### Finding the pressure that gives HfTe2 (CdI2 type) the wanted density

The goal is a density of 8.24 g/cm³ for HfTe2 (CdI2 type), within 0.02 g/cm³. We change the pressure and calculate the density with r2SCAN+D3(BJ), using VASP 6.6.1. Only the settings 0, 0.5, 1 and 1.5 GPa can be used for the runs.

The first run is at 0 GPa. It gives 7.82 g/cm³.

The current value is too low. Because pressure raises the density, the next setting is 1 GPa. This run gives 8.11 g/cm³.

A straight line through the last two points crosses the target near 1.45 GPa. The closest setting we can run is 1.5 GPa. It gives 8.24 g/cm³.

This is close enough to 8.24 g/cm³. We stop after three runs.